### A search over the biaxial strain in the (001) plane for the minimum direct gap of InP (zinc blende)

At which biaxial strain in the (001) plane does the minimum direct gap of InP (zinc blende) come to 0.32 eV, within 0.01 eV? This is determined here with PBE calculations carried out in Quantum ESPRESSO 7.5. The calculations are possible at the settings -0.5, 0, +0.5 and +1 % and at no others.

At 0 %, the first run gives a value of 0.43 eV. The value lies above the target. Since one run alone does not indicate the direction to take, a second calculation is done at +1 %, which gives 0.32 eV. This result lies close enough to the target, so no further runs are needed.